**Picking one crystal from tin-doped crystals by its substitution energy**

Target: a substitution energy of 1.1 eV, within 0.2 eV, among 12 tin-doped crystals. Calculations run one candidate at a time, with PBE in VASP 6.6.1.

The candidates, with distance to the site's neighbours as known from earlier calculations:

| candidate | crystal structure | defect | mean distance to neighbours (Å) |
|---|---|---|---|
| Al3GaIn2N6 | Cm | Sn-doped, cell of 36 atoms | 2.10 |
| GeC7 | P-43m | Sn-doped, cell of 64 atoms | 1.93 |
| Ta | bcc | Sn-doped, cell of 32 atoms | 2.94 |
| Sb | R-3m | Sn-doped, cell of 32 atoms | 2.97 |
| CuSbS2 | Pnma | Sn-doped, cell of 32 atoms | 2.67 |
| Al5InN6 | P31m | Sn-doped, cell of 36 atoms | 2.15 |
| Ba2TiNbO6 | P4/mmm | Sn-doped, cell of 40 atoms | 2.09 |
| PdSi | P2_13 | Sn-doped, cell of 32 atoms | 2.92 |
| GaRu3 | P6_3/mmc | Sn-doped, cell of 24 atoms | 2.77 |
| Si7Ge3 | C2 | Sn-doped, cell of 30 atoms | 2.57 |
| Sc2AlGaO6 | R3 | Sn-doped, cell of 40 atoms | 2.22 |
| GaInAsP | R3m | Sn-doped, cell of 32 atoms | 2.70 |

Earlier results for tin-doped crystals show that those with a larger distance to the site's neighbours mostly have a lower substitution energy. This guides the choice. Starting with Sn-doped Ba2TiNbO6: 5.0 eV. That is too high, so the next candidate should have a larger distance to the site's neighbours: Sn-doped GaRu3, with 2.77 Å, which gives 0.8 eV. A straight line through the last two results puts the target at a distance to the site's neighbours of about 2.72 Å. Of those left, Sn-doped GaInAsP comes nearest (2.70 Å) and gives 1.8 eV. Sn-doped GaRu3 gave the closest result, 0.8 eV. By the rule guiding the search and the results so far, the wanted crystal needs its distance to the site's neighbours between 2.70 Å and 2.77 Å. No untried candidate is in that window, so the search stops after three runs.